### Search over strain along [010] under uniaxial stress for a target mean nearest-neighbour distance in W2MoO9 (Cmmm)

We run UPET with PET-OMat-S at several values of the strain along [010] under uniaxial stress until the mean nearest-neighbour distance of W2MoO9 (Cmmm) lies within 0.0005 Å of 1.9213 Å. We restrict the calculations to the settings -1.5, -0.75, 0, +0.75 and +1.5 %, since the setup admits no others.

The first run, at 0 %, gives 1.9197 Å.

So far the value is too low. We know that stretching a crystal usually moves its atoms apart. The next run therefore uses +0.75 % and returns 1.9223 Å. Between the adjacent settings 0 % and +0.75 % the result passes the target of 1.9213 Å, but neither value is close enough. The best available is +0.75 %, which gives 1.9223 Å. A linear estimate puts the target at about +0.46 %.